The question was at which biaxial strain in the (100) plane the strain normal to the plane of Cu2GeTe3 (Imm2) would come to -1.1 %, with a tolerance of 0.2 %. Calculations with PBEsol in VASP were used to answer it. Runs could be carried out only at -2, -1, +1 and +2 %.

At -2 %, the first calculation gave 2.0 %.

The next setting followed from physics: a crystal that is stretched in a plane usually gets thinner across it. As the value was too high, we ran +1 %, which gave -1.0 %. The value fell within the tolerance around the target of -1.1 %, which ended the search.